Target: a shear modulus of 61.3 GPa, within 0.9 GPa, among 8 crystals of space group C2/m that contain bromine. Each candidate is calculated in turn with PET-MAD-S 1.6 in UPET 0.3.1.

Earlier calculations give the formation energy of each candidate, listed below.

| candidate | formation energy (eV/atom) |
|---|---|
| K5Br2Cl3 | -2.1922 |
| Ta2Br | 0.0443 |
| Na3Li3Br2Cl4 | -1.9975 |
| LiAg3Br4 | -0.8660 |
| ZnH8Br2N4 | -0.3863 |
| Rb12IBr10Cl | -2.0613 |
| Ac4AsPH4Br2 | -1.4517 |
| NaLi5Br2Cl4 | -1.9914 |

For crystals of space group C2/m that contain bromine, earlier results show formation energies and shear moduli rising together in most cases, and the choice of candidates follows this.

We start with K5Br2Cl3, which gives 10.5 GPa. To raise the result, Ta2Br is chosen for its higher formation energy of 0.0443 eV/atom. It gives 61.8 GPa. The result meets the target of 61.3 GPa within tolerance, and the search ends with this crystal after two runs.